# Screening crystals of space group P3m1 by minimum direct gap

Among 11 crystals of space group P3m1, the one with a minimum direct gap of 1.338 eV, within 0.060 eV, is sought. The minimum direct gap is calculated for one candidate at a time, with RPBE in GPAW. Values of mean nearest-neighbour distance from earlier calculations are available for all candidates. They are shown here.

```
candidate	mean nearest-neighbour distance (Å)
Zn3TeSeS	2.48
Al2InP3	2.42
ScAlN2	1.97
ScInN2	2.14
Pb2SbCl	3.08
AlInAsP	2.48
Al3As2P	2.45
Si4GeSn	2.42
TiSiC2	1.94
Zn2TeSe	2.57
Si5Ge	2.39
```

For crystals of space group P3m1, earlier results indicate that a larger mean nearest-neighbour distance mostly goes with a smaller minimum direct gap. The candidates are chosen with this in mind. First, Pb2SbCl is calculated. The result is 0.694 eV. The result is too low. A smaller mean nearest-neighbour distance is therefore sought. Zn2TeSe is chosen (2.57 Å), and it gives 0.528 eV. For Zn2TeSe, the value moved the wrong way. The mean nearest-neighbour distance is therefore not the only factor. The search goes on. With the result below the target, we chose Si5Ge, which had a smaller mean nearest-neighbour distance at 2.39 Å, and got 1.335 eV. This crystal is accordingly the one looked for, and no further crystals are examined.